We set out to find which pressure gives TiB2 (P6/mmm) a c-axis product of resistivity and mean free path of 27.651 ×10⁻¹⁶ Ω m², within 0.010 ×10⁻¹⁶ Ω m², by calculating with r2SCAN in the unnamed code. The calculations can only be run at a fixed set of settings, however: 0, 1.5, 3 and 4.5 GPa.

Starting at 0 GPa, we obtain 27.732 ×10⁻¹⁶ Ω m². The search began at an extreme setting, and the result came out too high. That leaves settings on one side only. Trying 1.5 GPa next gives 27.654 ×10⁻¹⁶ Ω m². That lies within the tolerance, and no further runs are needed.